A target estimated Vickers hardness among crystals of space group Pm

We calculate the estimated Vickers hardness of 17 crystals of space group Pm one by one with PET-OMat-S in UPET until one reaches 5.3 GPa within 0.2 GPa. The table below collects the volume per atom of every candidate from earlier calculations.

| candidate | volume per atom (Å³) |
|---|---|
| Al3In5Sb6As2 | 32.16 |
| Ga4SbAs2P | 24.57 |
| AlGaPN | 15.70 |
| Al3GaInSb5 | 31.39 |
| Al8GaInP10 | 21.38 |
| AlGa3SbAs3 | 25.31 |
| In4Sb2AsP | 32.26 |
| Ga4Sb2AsP | 26.14 |
| Al2Ga4P3N3 | 15.66 |
| SiGeSn4N8 | 15.19 |
| Al4SbAs2P | 24.34 |
| In4SbAs2P | 30.49 |
| Ge5SnN8 | 13.40 |
| Ga2In2As3N | 22.88 |
| AlIn7Sb2P6 | 27.96 |
| Al6Sb4AsP | 27.32 |
| Al8SbAs7 | 24.31 |

Among crystals of space group Pm, a larger volume per atom mostly goes with a lower estimated Vickers hardness, according to earlier results. The search uses this to pick the next candidate. We calculate Ge5SnN8 first and obtain 10.4 GPa. We continue with AlIn7Sb2P6, whose volume per atom is larger at 27.96 Å³, because the last result is too high. This yields 4.1 GPa. A linear estimate from the last two results places the target near a volume per atom of 25.19 Å³. The nearest remaining candidate is AlGa3SbAs3 (25.31 Å³), which yields 5.3 GPa. The calculation for AlGa3SbAs3 gives 5.3 GPa, which meets the target. The search takes three runs.